# Locating a target effective electron mass within crystals of space group R-3m that contain sulfur

The question is which of 8 crystals of space group R-3m that contain sulfur has an effective electron mass equal to 0.506 mₑ to within 0.010 mₑ. Candidates are calculated one after another with r2SCAN, using VASP 6.6.1. The band gap of each candidate, known from earlier calculations, is listed below.

```
candidate   band gap (eV)
NaYbS2                2.8
RbBiS2                1.7
SnPb4Te3S2            0.6
AuIrS2                1.3
CsLaS2                2.8
AlCuS2                1.8
MgPb3S4               0.6
Mg3ZnS4               2.3
```

The choice is guided by earlier results for crystals of space group R-3m that contain sulfur: in these, the effective electron mass is mostly larger where the band gap is larger.

Candidate 1: SnPb4Te3S2. Calculated effective electron mass: 0.208 mₑ. To raise the result, NaYbS2 is chosen, whose band gap is larger (2.8 eV). Its value is 0.513 mₑ. The search is complete: the crystal sought has been identified after two runs.